## Finding the shear strain ε_xz at which BaAg2GeS4 (I-42m) reaches a target energy above the undeformed crystal

Finding the shear strain ε_xz at which the energy above the undeformed crystal of BaAg2GeS4 (I-42m) is 1.3 meV/atom, within 0.1 meV/atom, took several PBEsol calculations in the unnamed plane-wave code, which I describe below. The settings open to us are +0.4, +0.8, +1.2, +1.6 and +2 %, and no other values can be run.

My starting point was +0.4 %, and the result there was 0.1 meV/atom.

The value so far was too low, and since the energy rises as the crystal is deformed further, the next setting had to lie on the side that corrects this. I chose +0.8 %, which gave 0.3 meV/atom.

That step went the right way but not far enough, so I went further on to +1.2 %, which gave 0.7 meV/atom.

The change was in the right direction, only too small, so I moved further to +1.6 %. That gave 1.3 meV/atom.

Since this lies within the tolerance, the search was complete after four runs.

To keep things in one place, I have collected all of those runs below, in the order they were made.

| strain (%) | energy above the undeformed crystal (meV/atom) |
|---|---|
| 0.4 | 0.1 |
| 0.8 | 0.3 |
| 1.2 | 0.7 |
| 1.6 | 1.3 |